**Screening of crystals of three elements for a target band gap**

This section describes a search among 11 crystals of three elements for a band gap of 1.1 eV (tolerance 0.1 eV). Candidates were calculated sequentially with PBEsol+D3 in PySCF. Structural relaxation had been carried out with r2SCAN before the present calculations.

For all candidates, the mean atomic mass is available beforehand, as listed below.

| candidate | structure | mean atomic mass (u) |
|---|---|---|
| Zn3Se2S | P3m1 | 64.4 |
| Hg3Se2S | P3m1 | 132.0 |
| CaLiN | Pnma | 20.3 |
| KGeI3 | cubic perovskite | 98.5 |
| AgNO3 | R3m | 34.0 |
| AgAsO3 | R3m | 46.2 |
| Cs2TeCl6 | Fm-3m | 67.3 |
| CsGeI3 | cubic perovskite | 117.2 |
| RbGeI3 | cubic perovskite | 107.8 |
| AgPO3 | R3m | 37.4 |
| Sr2AuP | Heusler | 100.8 |

Previous results for crystals of three elements show a general tendency for the band gap to be smaller when the mean atomic mass is higher, and candidates were chosen with this in mind. Starting with AgNO3, the calculated band gap is 1.5 eV. Since the result is too high, a candidate with a higher mean atomic mass was selected, namely AgAsO3 (46.2 u), which gives 0.4 eV. The last two results, connected by a straight line, point to a mean atomic mass of around 38.4 u. Of those remaining, AgPO3 lies nearest at 37.4 u and yields 1.1 eV. Its value matches the target of 1.1 eV within the tolerance, so this is the crystal being looked for.